# Screening crystals of space group C2/m that contain oxygen for a target band gap

Which of 15 crystals of space group C2/m that contain oxygen has a band gap of 2.7 eV, within 0.2 eV? To answer this, the band gap of one candidate after another is calculated with r2SCAN in VASP.

Earlier calculations provide the formation energy for every candidate. These values are collected in the following table.

```
candidate     formation energy (eV/atom)
Na3TiCo2O6                         −2.05
ZnSn2O3                            −1.37
HfGe3O8                            −2.31
Al2O3                              −3.35
V3IrO8                             −2.23
Cu7AgO4                            −0.48
Mg4ZnO5                            −2.75
Al2Sn2O7                           −2.22
Cd2Sn3O8                           −1.68
Ba2Cu3AgO4                         −1.48
TaFePb2O6                          −2.04
Y4HfTi2SnO14                       −3.56
Ba2LaSbO6                          −2.93
MgV2O6                             −2.69
YAl2Cu3O6                          −2.35
```

Previous work on crystals of space group C2/m that contain oxygen indicates that a higher formation energy usually accompanies a smaller band gap. This relation helps decide which candidate to try next.

We begin with V3IrO8, for which the calculation gives 0.0 eV. To raise the value toward the target, we move to a lower formation energy with Y4HfTi2SnO14, whose formation energy is −3.56 eV/atom. Its result is 3.5 eV. A straight line through the last two results puts the target at a formation energy of about −3.26 eV/atom. Of the crystals left, Al2O3 comes nearest (−3.35 eV/atom), and it gives 5.6 eV. The calculation for Al2O3 did not follow the rule of thumb, as its result lies further from the target. The formation energy is thus only a rough guide, and the search proceeds. Since the last result is too high, HfGe3O8 is chosen next for its higher formation energy of −2.31 eV/atom. The calculation gives 2.7 eV. The result falls within the tolerance, so this crystal is the one sought, found after four runs.